### Search over biaxial strain in the (010) plane for a given volume per atom of MnFeNiPt (Pmm2)

This part of the data set records a search for the biaxial strain in the (010) plane that brings the volume per atom of MnFeNiPt (Pmm2) to 13.21 Å³, to within 0.02 Å³, using calculations with PET-OMat-S in UPET. Because runs are possible only at 0, +1, +2 and +3 %, any setting outside this list lies beyond what the data set can address.

The search begins at 0 %, where the result is 13.11 Å³.

The result up to here was too low. Given that stretching a crystal usually gives it more volume, the appropriate next setting was +1 %, and it gave 13.22 Å³.

The run at +1 % gives 13.22 Å³, which meets the target of 13.21 Å³. In all, two runs were needed.